The task is to find a crystal with a surface energy of 0.842 J/m², within 0.100 J/m², among 17 films with (10-10) faces. Each candidate is calculated separately with PBEsol in GPAW 26.7.0.

The table below lists the mean nearest-neighbour distance of each candidate, as known from earlier calculations.

```
candidate        crystal structure    film  mean nearest-neighbour distance (Å)
MgZnSe2(10-10)              P6_3mc  10.6 Å                               2.4290
ZnS(10-10)                wurtzite  13.1 Å                               2.2780
MoP(10-10)               NiAs type   5.5 Å                               2.3968
Nb2CN(10-10)                  R-3m   3.6 Å                               2.0534
ScAgGe(10-10)                P-62m  19.7 Å                               2.6688
ZrSiC2(10-10)               P6_3mc  11.4 Å                               1.9351
TaMoN2(10-10)                P-3m1   5.0 Å                               2.1062
SiC(10-10)               NiAs type   7.4 Å                               1.9862
Ga6SbAs5(10-10)               P31m  18.2 Å                               2.4645
Na3Bi(10-10)              P6_3/mmc   4.7 Å                               2.9109
Cu5Pt(10-10)                 P-3m1   6.8 Å                               2.4737
CsTaTe3(10-10)            P6_3/mmc  13.8 Å                               2.9844
RhTe2(10-10)             CdI2 type  10.2 Å                               2.5711
K2HgAs(10-10)             P6_3/mmc   9.0 Å                               3.0896
NiTe(10-10)              NiAs type  10.3 Å                               2.5638
CoSn(10-10)                 P6/mmm  16.6 Å                               2.5300
CuRu(10-10)                   R-3m   6.0 Å                               2.5171
```

Among films with (10-10) faces, a larger mean nearest-neighbour distance has in earlier results mostly gone together with a lower surface energy. The search draws on this tendency.

The search starts with TaMoN2(10-10). The result is 2.200 J/m². The value lies above the target. A larger mean nearest-neighbour distance is called for, and RhTe2(10-10), at 2.5711 Å, gives 0.825 J/m². The tolerance is satisfied. The search ends with this crystal.